Finding the biaxial strain in the (0001) plane that gives Si4SnC (P3m1) a wanted density

The task in this entry is to find the biaxial strain in the (0001) plane at which the density of Si4SnC (P3m1) comes to 3.61 g/cm³, with a tolerance of 0.01 g/cm³. I use PBEsol in GPAW. Calculations can be done at -1.6, -0.8, 0, +0.8 and +1.6 % and at no other settings.

The first run, at 0 %, gives 3.65 g/cm³. The value so far is too high. Since stretching a crystal usually lowers its density, I move to +1.6 %, which gives 3.57 g/cm³. The linear estimate through the last two points is +0.80 %. Taking the nearest available setting, +0.8 %, I obtain 3.61 g/cm³. This meets the target of 3.61 g/cm³ within the tolerance, so no further run is needed.